## Finding a target maximum zone-centre phonon frequency without LO shift among crystals of space group Cmm2

This part of the data set asks which of 14 crystals of space group Cmm2 has a maximum zone-centre phonon frequency without LO shift of 342.1 cm⁻¹, within 20.0 cm⁻¹. The maximum zone-centre phonon frequency without LO shift is calculated for one candidate at a time with PET-OMAD-S in UPET.

The search uses the mean atomic mass of each candidate, already known and given in this table.

```
candidate    mean atomic mass (u)
Si3Ge2SnC2                   46.5
TiVW2Se8                     91.5
Sc2Al3In3N8                  39.2
TiTaW2                      149.1
Si5Sn2C                      48.7
TaW2Mo                      161.1
AlGa3Sb2As2                  78.7
In2B2SbP3                    58.2
Nb2WMoSi8                    57.5
Si5GeSn2                     56.3
SiGe2PbO8                    42.4
GaIn3Sb2P2                   90.0
ZrSi3Ge2C2                   43.1
HfTiW2O8                     60.2
```

Among crystals of space group Cmm2, earlier results suggest that the maximum zone-centre phonon frequency without LO shift mostly falls as the mean atomic mass rises. The search uses this to choose the next candidate.

The first candidate is In2B2SbP3, and its maximum zone-centre phonon frequency without LO shift comes out as 683.4 cm⁻¹. That is above the target. The next candidate therefore has a higher mean atomic mass: TiVW2Se8, at 91.5 u, which gives 338.4 cm⁻¹. With this result the search is complete. It took two runs in total.